At what biaxial strain in the (0001) plane does the c-axis Drude plasma energy of Ti2Ga (P6_3/mmc) come to 4.622 eV (within 0.040 eV)? To find out, we ran PBEsol calculations in VASP 6.6.1. The available settings are -4.5, -3, -1.5 and 0 %, and no others can be run.

Starting at 0 %, we get 4.844 eV.

The first run already used the setting at one end of the range, and the result came out too high. That leaves only the settings on one side, so the next run uses -1.5 %, which gives 4.598 eV.

This is close enough to the target of 4.622 eV, which ends the search after two runs.